I want to find which of the 12 crystals that contain gallium reaches a band gap of 0.6 eV, within 0.1 eV. To answer this I calculate one candidate at a time with r2SCAN in GPAW. Earlier calculations give the mean nearest-neighbour distance for each candidate, as follows.

```
candidate    structure  mean nearest-neighbour distance (Å)
YGa2            P6/mmm                                 2.67
Ga2SnTe          I-42d                                 2.65
Al3GaSb4          Amm2                                 2.66
AlGa5As6          P3m1                                 2.46
Ga2InSb3         I-4m2                                 2.69
LaGa2Pd2        I4/mmm                                 2.69
Ga3InB4O12         R32                                 1.50
YGa3        Cu3Au type                                 3.00
Li2GaRh          F-43m                                 2.58
Al2Ga2AsP3        Amm2                                 2.38
LiGaO2            P3m1                                 1.86
Mg2AlGaAu4       P-6m2                                 2.71
```

Earlier results for crystals that contain gallium show that those with a larger mean nearest-neighbour distance mostly have a smaller band gap. This relation guides the choice among the candidates.

1. For Li2GaRh, the first candidate, I get 0.0 eV.
2. The value lies below the target, which points to a smaller mean nearest-neighbour distance. The next candidate is Al2Ga2AsP3, with 2.38 Å, and it yields 1.7 eV.
3. From the last two runs, a straight line reaches the target at a mean nearest-neighbour distance of about 2.51 Å. I took AlGa5As6 (2.46 Å), the nearest one left, and got 1.1 eV.

After three runs, I have no candidate to propose. The results and the rule I followed point to a mean nearest-neighbour distance between 2.46 Å and 2.58 Å for the wanted crystal, yet every untried candidate lies outside that range. Of the crystals computed, AlGa5As6 came closest, with 1.1 eV.